### Density among crystals that contain rhenium

In this part we want to find which of 13 crystals that contain rhenium has a density of 8.25 g/cm³, within 0.10 g/cm³. The density is calculated for one candidate at a time with PBE+D3(BJ) in GPAW 26.7.0. To guide the search, the table shows the known mean atomic mass of each candidate.

| candidate | structure | mean atomic mass (u) |
|---|---|---|
| HfReMo2S8 | P3m1 | 67.8 |
| ReMoSe3S | P3m1 | 91.9 |
| ReMoS4 | Pmma | 68.4 |
| ReSnSeS3 | P3m1 | 80.0 |
| VReTe2S2 | P-6m2 | 92.7 |
| ReW3Se6S2 | Pm | 106.3 |
| ReW3Te6Se2 | Pm | 138.4 |
| ReMoTe4 | P-6m2 | 132.1 |
| Ti2ReWS8 | P-6m2 | 60.2 |
| V2Re2TeS7 | P3m1 | 68.9 |
| ReSeS | P-1 | 99.1 |
| ReMo3Te3S5 | Cm | 84.8 |
| ReMoSe4 | P2_1/m | 99.7 |

Among crystals that contain rhenium, earlier results show that a higher density is mostly found where the mean atomic mass is higher. This guided our choice.

1. We started with ReW3Se6S2, which gives 9.28 g/cm³.
2. The value is above the target, so we picked ReMo3Te3S5, which has a lower mean atomic mass (84.8 u). Its result is 7.20 g/cm³.
3. A linear estimate based on the last two results gives a mean atomic mass of about 95.7 u. Of the remaining crystals, VReTe2S2 is closest at 92.7 u, and its result is 8.22 g/cm³.

This crystal fits the target of 8.25 g/cm³, and the search ends after three runs.